The task is to find, among 10 crystals of four elements, one whose effective hole mass is 0.33 mₑ to within 0.08 mₑ. Each candidate is calculated in turn with LDA in VASP 6.6.1. These calculations start from structures that had already been relaxed with PBE.

Before the search, we gather the band gap of each candidate from earlier calculations into a table.

| candidate | structure | band gap (eV) |
|---|---|---|
| Y3ZnTlP4 | P-43m | 0.96 |
| BaHfAl2O6 | R32 | 2.98 |
| KNaH2S2 | Pm | 2.56 |
| SrAg4PbO4 | C2 | 1.74 |
| Al2CuAgSe4 | Pc | 0.70 |
| HfSi2SnO8 | I-4m2 | 2.52 |
| K2SrSnCl6 | P4/mmm | 1.58 |
| Sb2AsPO10 | C2 | 2.10 |
| LaYSc2O6 | P-6m2 | 3.05 |
| Cs2Au2Br3Cl3 | Fmm2 | 0.88 |

Among crystals of four elements, a larger band gap mostly goes with a larger effective hole mass, according to earlier results. This helps us choose the next candidate.

We start with KNaH2S2. The calculation gives 0.94 mₑ.

This is too high, so we turn to a crystal with a smaller band gap: SrAg4PbO4, with 1.74 eV. It gives 1.39 mₑ.

For SrAg4PbO4 the result moved the wrong way. The band gap is a useful guide but not a complete one, so we continue. Since the value is too high, we look for a smaller band gap. Al2CuAgSe4, at 0.70 eV, gives 0.32 mₑ.

This crystal meets the requirement, and we stop here after three runs.